At which pressure does the band gap of HfPbSO2 (P4/mmm) reach 1.425 eV, within 0.007 eV? Calculations with PBE in CP2K answer the question. Calculations are available only at 0, 2.5, 5, 7.5 and 10 GPa.

The first run, at 0 GPa, gives 1.451 eV.

At the first setting, which lies at the edge of the range, the value was too high. The search continues on the only side left, with 2.5 GPa, and the result is 1.425 eV. The target is reached within the tolerance, and the search finishes here.